The aim is the thickness of a film with (11-20) faces that brings the ionisation energy of ZnGeN2 (P3m1) to 5.194 eV, within 0.030 eV. Calculations with PBE in CP2K 2026.2 answer this. The calculations use structures previously relaxed with PBEsol. Runs exist for 4.8, 6.4, 7.9 and 9.5 Å and for no other setting.

The calculation at 4.8 Å comes first and gives 5.626 eV. The first run, at the limit of the available settings, gave too high a value. Only the settings on one side are left, and 7.9 Å is tried next: 5.187 eV. This lies within tolerance, so the search stops after two runs.